Task: find the share of S replaced by Se that brings the lattice parameter a of WS2 (single layer) to 3.1919 Å. The result may deviate by 0.0070 Å. We compute with optB88-vdW in CP2K. The search is limited to the settings 0, 16.7, 66.7, 83.3 and 100 %.

The first run is at 100 %. It gives 3.3368 Å. An extreme setting was tried first. The value there is too high. Only one direction is left open. Setting 83.3 % is run next. It yields 3.3102 Å. Draw a straight line through the last two points. It meets the target near 9 %. At 16.7 %, the closest setting, we get 3.2100 Å. From the last two runs, a straight line gives about 5 %. We take 0 %, the nearest setting. It returns 3.1873 Å. This is close enough. The search is complete after four runs.

Below is the complete list of runs, in the order in which they were done.

| share replaced (%) | a (Å) |
|---|---|
| 100 | 3.3368 |
| 83.3 | 3.3102 |
| 16.7 | 3.2100 |
| 0 | 3.1873 |